## Finding the biaxial strain in the (111) plane that gives InP (zinc blende) a target longitudinal speed of sound

The task is to find the biaxial strain in the (111) plane that puts the longitudinal speed of sound of InP (zinc blende) at 4.758 km/s, with a tolerance of 0.009 km/s. We calculate with PBEsol, using Quantum ESPRESSO 7.5. The available settings are -1.5, -0.75, 0, +0.75 and +1.5 %. There are no runs at any other setting.

The first calculation, at 0 %, yields 4.796 km/s. Too high, and one run alone gives no direction. At +0.75 % the result is 4.754 km/s. That is within the tolerance, so the search stops here. Between the runs, interpolation puts exactly 4.758 km/s at roughly +0.679 %.